The task is to find one of 14 crystals of space group P6_3/mmc whose maximum zone-centre phonon frequency without LO shift is 370 cm⁻¹, within 20 cm⁻¹. The maximum zone-centre phonon frequency without LO shift is obtained from calculations with PET-MAD-S 1.6+D3(BJ) in UPET, made for a single candidate at a time.

Previous calculations have already established the volume per atom of the candidates, and these values are listed here.

| candidate | volume per atom (Å³) |
|---|---|
| InTe | 35.4 |
| InS | 26.3 |
| GaInSe3 | 24.5 |
| MoS2 | 17.9 |
| MoSe2 | 20.7 |
| NaHgSb | 28.6 |
| WSe2 | 20.8 |
| ZnMoN2 | 9.6 |
| InCuO2 | 13.5 |
| GaInTe3 | 31.8 |
| ScN | 13.2 |
| GaInO3 | 11.4 |
| WS2 | 18.0 |
| GaS | 21.4 |

Earlier results for crystals of space group P6_3/mmc show that those with a larger volume per atom mostly have a lower maximum zone-centre phonon frequency without LO shift. This guides the choice among the candidates.

We begin with InTe, for which the calculation gives 208 cm⁻¹.

The value is below the target, and the next candidate is therefore NaHgSb, whose volume per atom of 28.6 Å³ is smaller. Its result is 148 cm⁻¹.

With NaHgSb the result moves away from the target rather than towards it. The volume per atom is thus not all that matters, though it still guides the further search. Being too low, this points towards a smaller volume per atom. The candidate MoSe2, with a volume per atom of 20.7 Å³, gives 355 cm⁻¹.

This meets the target 370 cm⁻¹ within the tolerance, and the search among the crystals concludes after three runs.